**Crystals that contain sulfur: crystal with a given band gap**

Target: a band gap of 4.127 eV within 0.090 eV. Candidates: 11 crystals that contain sulfur. Calculations: SCAN0, VASP, one at a time. Before these calculations, the structures had been relaxed with HSE06.

Candidates and their known mean atomic mass:

```
candidate  structure  mean atomic mass (u)
GaAuS2         I-42d                    83
KGaS2          I-42d                    43
Ag2GeS3       Cmc2_1                    64
NaGaS2         I-42d                    39
ZrSnS4         P-4m2                    56
In2S3           R-3c                    65
CdCu2GeS4      I-42m                    55
AlAgS2         I-42d                    50
AlGaAg2S4     P222_1                    55
Mg2AlAgS4       Aem2                    39
CdCu2GeS4        I-4                    55
```

Among crystals that contain sulfur, a higher mean atomic mass has mostly gone with a smaller band gap in earlier results. The choice of candidate follows this trend.

1. For Ag2GeS3, the first candidate, the band gap is 2.549 eV.
2. Since the last result is too low, the next candidate has a lower mean atomic mass: KGaS2, at 43 u, giving 4.708 eV.
3. A straight line through the last two results puts the target at a mean atomic mass of about 49 u. Nearest among those left: AlAgS2 (50 u), which gives 4.125 eV.

The result matches the target 4.127 eV, so this is the crystal looked for. The search stops after three runs.